### Finding the right biaxial strain in the (001) plane for a chosen mean nearest-neighbour distance in W3Mo2 (Fmmm)

At which biaxial strain in the (001) plane does the mean nearest-neighbour distance of W3Mo2 (Fmmm) reach 2.686 Å, give or take 0.005 Å? Calculations with PBE in SIESTA 5.4.2 can answer that. The possible settings are -3, -2, -1 and 0 %. Runs at other values are not an option.

The first run, at 0 %, gives 2.747 Å.

Physics gives a clear hint here, since stretching a crystal usually moves its atoms apart. As the value so far is too high, the next step is −1 %, which yields 2.726 Å.

The last two runs, joined by a straight line, reach the target at roughly −2.9 %. So the next run is at −3 %, the nearest setting available, giving 2.671 Å.

Drawing a straight line through the last two results puts the target near −2.5 %. We take −2 %, the closest setting on offer, and get 2.698 Å.

Neither −3 % nor −2 % works. These neighbouring settings give results on either side of the target of 2.686 Å, but both fall outside the tolerance. The best we can do is −2 %, which gives 2.698 Å, while a straight line between the two results crosses the target at about −2.4 %.